Pressure required for a target lattice parameter a in YB2 (P6/mmm)

Target: a lattice parameter a of 3.2435 Å for YB2 (P6/mmm), within 0.0040 Å. Parameter: pressure. Method: BLYP in VASP. Permitted settings for the runs: 0, 3, 6 and 12 GPa.

The first run, at 0 GPa, gives 3.3202 Å.

The last value is too high. Because pressure usually shortens the lattice parameters, the search moves to 3 GPa. The result there is 3.2992 Å.

A straight line through the last two points meets the target at about 11.0 GPa, so the next run is at 12 GPa, the nearest available setting. It gives 3.2440 Å.

The result is within the tolerance, so no further runs are needed. Total: three runs.